**Electron affinity of InS (single layer) as a function of strain along a shortest lattice vector under uniaxial stress**

The target is an electron affinity of 4.331 eV for InS (single layer), within 0.009 eV. The setting to vary is the strain along a shortest lattice vector under uniaxial stress. Each run uses AM05 in Quantum ESPRESSO. Runs are possible only at -2.4, -1.2, 0, +1.2 and +2.4 %.

Start at +2.4 %. The result is 4.511 eV. Run one used an end setting and came out too high. That leaves settings on one side only. Next is +1.2 %, which gives 4.460 eV. Right direction, not far enough. We continue to 0 % and get 4.413 eV. Draw a straight line through the last two results. It meets the target near −2.1 %. So the next run is at −2.4 %, which gives 4.332 eV. The result is close enough to 4.331 eV. The search ends after four runs.